Calculations with PET-OMAD-S in UPET 0.3.1 serve to determine the biaxial strain in the (0001) plane at which Ti3Ta2Nb3C4 (P3m1) reaches a mean nearest-neighbour distance of 2.1770 Å, within 0.0020 Å. The accessible settings are limited to 0, +1.2, +2.4 and +3.6 %, and no intermediate values can be run.

Starting at 0 %, the result is 2.1444 Å. Because stretching a crystal usually moves its atoms apart, a value that is too low indicates which side to search next. The choice is +2.4 %, giving 2.1660 Å.

Next, a linear estimate through the last two runs gives about +3.6 %, so the run is made at +3.6 %, the nearest available. It gives 2.1771 Å. This meets the target of 2.1770 Å within the tolerance, and no further runs are needed after three runs.